Our task is to find, among 12 crystals that contain oxygen, a crystal whose Young's modulus is 109 GPa, within 8 GPa. Each candidate is calculated in turn with MACE-MPA-0+D3(BJ), using MACE. For each candidate, the table lists the formation energy from earlier calculations.

<table>
<tr><th>candidate</th><th>formation energy (eV/atom)</th></tr>
<tr><td>HfGeN2O (Cm)</td><td>-1.3993</td></tr>
<tr><td>Na2InAgO2 (I4mm)</td><td>-0.9413</td></tr>
<tr><td>ScAlO3 (R-3)</td><td>-3.4607</td></tr>
<tr><td>YBiS2O (P4/nmm)</td><td>-1.8915</td></tr>
<tr><td>Sc2GaInO6 (P-6m2)</td><td>-2.7581</td></tr>
<tr><td>Si2GeSnO8 (Pm)</td><td>-2.3114</td></tr>
<tr><td>Zn5Hg3O8 (Pm)</td><td>-1.0851</td></tr>
<tr><td>NbCuO3 (Cc)</td><td>-1.9397</td></tr>
<tr><td>K2BiSbO4 (C2)</td><td>-1.6801</td></tr>
<tr><td>ScZn2Ga3O8 (R-3m)</td><td>-2.2490</td></tr>
<tr><td>Li2MgO2 (P-3m1)</td><td>-2.3882</td></tr>
<tr><td>BaHfSb2O8 (P-3m1)</td><td>-2.2350</td></tr>
</table>

We let earlier results for crystals that contain oxygen guide the choice. In those, a higher formation energy mostly came with a lower Young's modulus. The first candidate is ScAlO3, and its Young's modulus comes out as 256 GPa. This is too high, so we turn to a crystal with a higher formation energy: Li2MgO2, whose formation energy is -2.3882 eV/atom. It gives 203 GPa. Since we are above the target, we choose a crystal with a higher formation energy. K2BiSbO4, at -1.6801 eV/atom, gives 49 GPa. By a straight-line estimate, we want a formation energy of about -1.9560 eV/atom. The remaining candidate closest to this is NbCuO3, at -1.9397 eV/atom, and it gives 110 GPa. This value is within the tolerance, so this crystal is the one we wanted.